## Determination of the biaxial strain in the (100) plane at which Au3Pd2Ir (C2/m) attains a specified volume per atom

At which biaxial strain in the (100) plane does the volume per atom of Au3Pd2Ir (C2/m) come to 15.37 Å³, to within 0.01 Å³? This is answered here by PET-OMAD-S calculations using UPET. The available settings are restricted to -2.4, -1.6, -0.8 and 0 %.

The initial run is carried out at −0.8 % and gives 15.48 Å³. A value that is too high has been obtained up to this point. Given that stretching a crystal usually gives it more volume, the next run is made at −1.6 %. The result is 15.42 Å³. On a straight line through the last two results the target lies near −2.27 %. This is approximated by −2.4 %, which gives 15.37 Å³. Agreement with the target within the tolerance is reached, and the search is closed, three runs having been made.